**Targeting a given density of states near the Fermi level within crystals of space group I4mm that contain ruthenium**

Which of 12 crystals of space group I4mm that contain ruthenium has a density of states near the Fermi level of 0.99 states/eV per atom within 0.03 states/eV per atom? To answer this, the density of states near the Fermi level was calculated candidate by candidate using PBE in VASP.

Each candidate is listed below with its mean atomic mass, which was available before the search.

```
candidate,mean atomic mass (u)
Al2NiIrRu,81
AlRhRu,77
TiAlRu,59
Al2CoNiRu,55
Al2NiCuRu,55
RuWO5,52
VCoRuSi6,42
AlCuRu,64
SrCaRuO4,42
AlAgPtRu2,106
TiCoRuSi6,42
Al2NiAgRu,64
```

The choice of candidates relied on earlier results for crystals of space group I4mm that contain ruthenium, in which the density of states near the Fermi level is mostly higher where the mean atomic mass is higher.

The first candidate is TiAlRu, with a density of states near the Fermi level of 0.86 states/eV per atom. Since the value falls short of the target, AlCuRu was taken next because of its higher mean atomic mass of 64 u. The result is 1.00 states/eV per atom. The result matches the target of 0.99 states/eV per atom within the tolerance, so this is the crystal sought.